**Target lattice parameter a of GaIn4As5 (Cm) and the corresponding share of In replaced by Al**

We require the share of In replaced by Al that brings the lattice parameter a of GaIn4As5 (Cm) to 7.27 Å (tolerance 0.03 Å). Runs were made with VASP at the PBEsol level. Only the settings 0, 37.5, 62.5, 75 and 100 % are available for calculation.

A first calculation at 62.5 % yields 7.09 Å. This is too low, and a single run does not show which way to go, so a second run was made at 100 %. It gives 6.94 Å. A straight line through the last two runs suggests 17 %. The nearest setting that can be used is 0 %, giving 7.33 Å. With the target bracketed by 0 % and 62.5 %, the next run was made at 37.5 %: 7.19 Å. The search ends without a match. Settings 0 % and 37.5 % are adjacent and bracket the target of 7.27 Å, yet both fall outside tolerance. 0 % comes closest with 7.33 Å, and linear interpolation places the target at roughly 16 %.

The following table summarises every run, in the sequence in which each was made.

```
share replaced (%)  a (Å)
62.5                 7.09
100                  6.94
0                    7.33
37.5                 7.19
```